### A target maximum zone-centre phonon frequency without LO shift among crystals with the rutile structure

We have 8 crystals with the rutile structure and want one with a maximum zone-centre phonon frequency without LO shift of 236.5 cm⁻¹, give or take 10.0 cm⁻¹. The maximum zone-centre phonon frequency without LO shift is obtained from PBE calculations in Quantum ESPRESSO, for one candidate after another. The following table collects the volume per atom of the candidates, as found in earlier calculations.

| candidate | volume per atom (Å³) |
|---|---|
| PbO2 | 14.8 |
| SiO2 | 8.1 |
| CaCl2 | 29.1 |
| GeO2 | 9.8 |
| TiO2 | 10.7 |
| SnO2 | 12.5 |
| MgF2 | 11.4 |
| ZnF2 | 12.2 |

For crystals with the rutile structure, previous results suggest that the maximum zone-centre phonon frequency without LO shift is mostly lower where the volume per atom is larger. The choice is guided by this.

We start with MgF2, whose maximum zone-centre phonon frequency without LO shift comes out as 487.9 cm⁻¹. The value exceeds the target, so we turn to a crystal with a larger volume per atom. For PbO2, at 14.8 Å³, the result is 577.0 cm⁻¹. This is a step in the wrong direction: PbO2 departs from the target despite the rule of thumb. So the volume per atom does not decide everything, and we carry on. To bring the value down, we pick CaCl2, whose volume per atom of 29.1 Å³ is larger. This yields 239.9 cm⁻¹. So this crystal is the answer, matching 236.5 cm⁻¹ closely enough.